Using GPAW 26.7.0 at the PBE+D3(BJ) level, I search for the biaxial strain in the (0001) plane that brings the volume per atom of VSeS (P-6m2) to 18.4 Å³, with a tolerance of 0.1 Å³. For this question I was limited to -2, -1, 0, +1 and +2 %.

A first calculation at 0 % results in 17.8 Å³. At this point my result was too low. It is known that stretching a crystal usually gives it more volume, so the next setting I chose was +2 %, and it yielded 18.3 Å³. The result agrees with 18.4 Å³ within the tolerance, which concluded the search. In total I made two runs.